# Y2ScGaN4 (R-3m): finding the strain along [1-100] under uniaxial stress that gives a chosen mean nearest-neighbour distance

For Y2ScGaN4 (R-3m), the mean nearest-neighbour distance depends on the strain along [1-100] under uniaxial stress. Runs with PBEsol in CP2K 2026.2 are used to find where it equals 2.2816 Å, within 0.0060 Å. Only the settings -4.5, -3, -1.5 and 0 % can be computed.

The first run, at -1.5 %, gives 2.2348 Å.

The value so far is too low. It is known that stretching a crystal usually moves its atoms apart. The next setting is therefore 0 %, on the side this points to. It gives 2.2832 Å.

This lies within the tolerance. The search ends here.